Which of 10 crystals of three elements has a band gap of 0.752 eV, within 0.070 eV? The band gap is calculated with LDA in CP2K 2026.2, one candidate at a time.

For each candidate, the formation energy is known from earlier calculations:

```
candidate,formation energy (eV/atom)
Si4Ge3C (P-43m),0.22
SnPbO3 (Amm2),-1.54
Mg2Cd3O5 (Cm),-1.73
Bi4Te3S3 (Cm),-0.27
Mo2TeSe3 (Cm),-0.55
BiSbSe3 (Pnma),-0.25
ZnPbTe2 (P-4m2),-0.17
BPS4 (I-4),-0.44
CuPS (Pnma),-0.35
Mg3CdTe4 (Pm),-0.70
```

Earlier results show a trend for crystals of three elements. Those whose formation energy is higher mostly have a smaller band gap, and this guides the selection.

We start with Mg3CdTe4: 1.728 eV.

To bring the value down, Si4Ge3C is chosen for its higher formation energy of 0.22 eV/atom. It yields 0.000 eV.

A straight line through the last two results puts the target at a formation energy of about −0.18 eV/atom. Of the remaining crystals, ZnPbTe2 comes nearest (−0.17 eV/atom) and gives 0.000 eV.

The result falls short of the target. Moving to a lower formation energy, we take Mo2TeSe3 (−0.55 eV/atom), which gives 0.692 eV.

This is the crystal the search was looking for.